Choosing the strain along [111] under uniaxial stress that gives InP (zinc blende) a wanted mean nearest-neighbour distance

The question is at which strain along [111] under uniaxial stress the mean nearest-neighbour distance of InP (zinc blende) reaches 2.5476 Å, within 0.0010 Å. Calculations with PBEsol in Quantum ESPRESSO answer it. We can run calculations at the following settings only: -2, -1, 0, +1 and +2 %.

A first calculation at -2 % yields 2.5228 Å.

The last value was too low. It is known that stretching a crystal usually moves its atoms apart. We therefore try 0 %. With this setting the result is 2.5433 Å.

The direction was right, but the step was too short. We go further, to +2 %. This gives 2.5482 Å.

That meets the target of 2.5476 Å. No further runs are needed.

Exactly 2.5476 Å would lie at about +1.76 %. This follows from interpolating between the runs.